Finding the right pressure for a chosen mean nearest-neighbour distance in Li2Mg2CO (R3m)

At which pressure does the mean nearest-neighbour distance of Li2Mg2CO (R3m) reach 2.096 Å, within 0.002 Å? Calculations with MACE-MPA-0+D3(BJ) in MACE can answer this. Runs were possible at a fixed set of settings only. These were 0, 1.5, 3, 4.5 and 6 GPa.

The first run is at 0 GPa. It gives 2.146 Å. It is known that pressure usually brings the atoms closer together. With the value too high, the search turns to 1.5 GPa. The result there is 2.132 Å. Draw a straight line through the last two points. It reaches the target near 5.4 GPa. At 6 GPa, the nearest option, the result is 2.096 Å. The value is within the tolerance. No further runs are needed.